At what pressure does the volume per atom of Mo (bcc) come to 15.387 Å³, within 0.020 Å³? To find out, calculations were run with PBE in VASP. Calculations are available only at the settings 0, 2.5, 5 and 7.5 GPa.

A first calculation at 5 GPa gives a value of 15.513 Å³. At this stage the value was too high. It is known that pressure lowers the volume per atom. The search therefore turned to 7.5 GPa, and the result was 15.379 Å³. This meets the target of 15.387 Å³ within the tolerance, and the search concludes after two runs.